At which strain along [110] under uniaxial stress does TiCo4W (F-43m) have a volume per atom of 12.17 Å³? A deviation of up to 0.01 Å³ is accepted. The search uses MACE-MPA-0 calculations run in MACE. Runs are possible only at the following settings: -3, -2, -1 and 0 %.

A first run at 0 % gives 12.22 Å³. The last result was too high. It follows from physics that stretching a crystal usually gives it more volume. The search accordingly proceeds to −2 %. The run gives 12.13 Å³.

By a straight line through the last two points, the target lies near −1.1 %. −1 % is the nearest setting available. It yields 12.17 Å³. This value is within the tolerance around the target of 12.17 Å³. The search is complete after three runs.